# Which of the crystals that contain indium has the wanted formation energy

The formation energy of 13 crystals that contain indium is not yet known. One with −1.173 eV/atom, within 0.070 eV/atom, is wanted. They are calculated one at a time with PBE in SIESTA 5.4.2. Known beforehand is the mean atomic mass of every candidate:

| candidate | structure | mean atomic mass (u) |
|---|---|---|
| GaIn3N4 | Pm | 58.8 |
| In3O4 | Fd-3m | 58.4 |
| In4SbAs2N | Pm | 93.1 |
| Al4In4SbAs3P4 | Cm | 64.9 |
| Y2Sc3In3N8 | Pmm2 | 48.1 |
| YScIn2N4 | Cm | 52.4 |
| Mg3InB | Pm-3m | 39.7 |
| In5BN6 | Cm | 55.7 |
| ScGa2InO6 | P3m1 | 39.5 |
| In2Ag | P6/mmm | 112.5 |
| In3AsP2 | P3m1 | 80.2 |
| Mn2InBiO6 | R3 | 53.0 |
| InGaZnO4 | Imma | 44.8 |

In crystals that contain indium, mean atomic mass and formation energy mostly rise together, according to earlier results. So a higher mean atomic mass points to a higher formation energy. This guides the choice.

First comes In2Ag, with a formation energy of 0.131 eV/atom.

This is above the target. A candidate with a lower mean atomic mass is needed, and In3AsP2 (80.2 u) is chosen. It gives −0.227 eV/atom.

The result is above the target, so a crystal with a lower mean atomic mass comes next. This is In5BN6, with 55.7 u. Its result is −0.040 eV/atom.

In5BN6 moved the result the wrong way despite its mean atomic mass. The mean atomic mass does not decide everything. The search continues. With the result too high, ScGa2InO6 is chosen for its lower mean atomic mass of 39.5 u. It yields −2.206 eV/atom.

Joining the last two results with a straight line gives a target mean atomic mass of about 47.2 u. Next is Y2Sc3In3N8, the closest left at 48.1 u. It gives −1.182 eV/atom.

Y2Sc3In3N8 meets the target with −1.182 eV/atom. That took five runs.